Objective: find the biaxial strain in the (0001) plane at which the Fermi velocity of FeNi3 (R-3m) reaches 2.593 ×10⁵ m/s within 0.008 ×10⁵ m/s. Each run is a PBEsol calculation in VASP. Runs are available only at the following settings: -2, -1, 0, +1 and +2 %.

Run 1, at 0 %: 2.692 ×10⁵ m/s. Result too high. To establish the direction, the next run is at +1 %: 2.650 ×10⁵ m/s. Assuming a linear dependence between the last two runs gives +2.4 %. The closest setting available, +2 %, yields 2.597 ×10⁵ m/s. This meets the target: at +2 % the value is 2.597 ×10⁵ m/s. The search used three runs.